Matching a wanted longitudinal speed of sound among crystals of space group P-6m2

Among 9 crystals of space group P-6m2, we look for one with a longitudinal speed of sound of 4.365 km/s, within 0.100 km/s. The longitudinal speed of sound is calculated with PET-OMAD-S in UPET for one candidate after another. Below is the mean nearest-neighbour distance of each candidate, taken from earlier calculations.

| candidate | mean nearest-neighbour distance (Å) |
|---|---|
| Al3Ni | 2.5417 |
| Ta3MoN4 | 2.2018 |
| Ta2NbN3 | 2.2096 |
| BaAlGa | 2.9132 |
| ZrHfTiN3 | 2.1958 |
| TaNb3N4 | 2.2063 |
| MgTiIn2N4 | 2.0726 |
| In2SbP3 | 2.7570 |
| TiMoSi2 | 2.5580 |

For crystals of space group P-6m2, earlier results suggest that mean nearest-neighbour distance and longitudinal speed of sound mostly move in opposite directions. A candidate with a larger mean nearest-neighbour distance is therefore likely to have a lower longitudinal speed of sound, and we choose accordingly. First we calculate MgTiIn2N4 and find 6.257 km/s. Too high, then, and so the next candidate should have a larger mean nearest-neighbour distance. We take Al3Ni (2.5417 Å) and find 6.191 km/s. The value lies above the target. Moving to a larger mean nearest-neighbour distance, we calculate BaAlGa, whose mean nearest-neighbour distance is 2.9132 Å, and get 3.788 km/s. The last two results, joined by a straight line, reach the target at a mean nearest-neighbour distance of roughly 2.8240 Å. In2SbP3, with 2.7570 Å, is the nearest candidate left, and its result is 4.315 km/s. The search is finished, since this crystal comes close enough to 4.365 km/s. It took four runs.